Among 12 crystals that contain vanadium, we seek a formation energy of -0.333 eV/atom, within 0.080 eV/atom. Each trial is one PBEsol calculation in GPAW 26.7.0.

From earlier calculations, the candidates have the following values of mean nearest-neighbour distance.

```
candidate  structure  mean nearest-neighbour distance (Å)
TiNbV2Si4       Pmmm                                2.498
VAl3          I4/mmm                                2.649
V2O5          I4/mmm                                1.779
VO2         P4_2/mnm                                1.913
VMnO3            R32                                1.969
TaVSi2          R-3m                                2.459
NbVCS            R3m                                2.208
MgVSbO6           Cm                                1.838
V2Si3Ge           C2                                2.484
Nb3V3S8           Pm                                2.379
TaVCdO6          P-1                                1.835
V6SiGe          Pm-3                                2.368
```

Earlier results for crystals that contain vanadium show that a larger mean nearest-neighbour distance mostly goes with a higher formation energy. This guides the choice.

The first candidate is NbVCS, with a formation energy of -0.819 eV/atom. Too low, so the next pick has a larger mean nearest-neighbour distance: Nb3V3S8, 2.379 Å, giving -1.186 eV/atom. The result for Nb3V3S8 moved away from the target, against the rule of thumb, so mean nearest-neighbour distance is not all that counts. The search goes on. To bring the value up, we choose a larger mean nearest-neighbour distance. VAl3 has 2.649 Å and gives -0.285 eV/atom. The search ends here: this crystal is the one sought, after three runs.